We search 13 crystals of space group Cm for an effective hole mass of 2.57 mₑ, within 0.05 mₑ. Each candidate needs its own calculation. These use PBEsol in VASP.

Previous calculations provide the minimum direct gap for all candidates. They are listed in the following table.

| candidate | minimum direct gap (eV) |
|---|---|
| Ga6SbAsP4 | 0.7 |
| GaIn2P3 | 0.7 |
| Sc2GaInS6 | 1.7 |
| AlGa2P2N | 0.4 |
| Al3Ga3InSb7 | 0.5 |
| GaIn4BN6 | 0.6 |
| Li4SiGeO6 | 4.5 |
| ScAl2InN4 | 2.4 |
| MgZn4O5 | 1.0 |
| AlInSe3 | 1.1 |
| Al4GaSb5 | 1.1 |
| Sc3AlIn2N6 | 1.5 |
| Al2Ga5InP8 | 1.2 |

For crystals of space group Cm, earlier results link two properties. A larger minimum direct gap mostly comes with a larger effective hole mass. We pick candidates with this in mind.

We start with MgZn4O5. The result is 0.56 mₑ.

We are below the target. Next is Li4SiGeO6, with a larger minimum direct gap of 4.5 eV. Its result is 2.57 mₑ.

The tolerance is met. We have found the crystal we were looking for.